Which biaxial strain in the (0001) plane gives Al3InAsN3 (P3m1) the wanted mean nearest-neighbour distance

This section looks for the biaxial strain in the (0001) plane at which the mean nearest-neighbour distance of Al3InAsN3 (P3m1) is 2.0059 Å, within 0.0007 Å. All runs use PET-MAD-S 1.6 in UPET 0.3.1. The accessible settings are limited to 0, +1, +2 and +3 %, and no intermediate values can be run.

Starting at 0 %, the result is 1.9916 Å. It is known that stretching a crystal usually moves its atoms apart. With the current value too low, the search moves to +1 %, and the run returns 1.9963 Å. Drawing a straight line through the last two results points to about +3.0 %. At +3 %, the nearest setting available, the result is 2.0063 Å. That result lies within the tolerance, so the search stops here after three runs.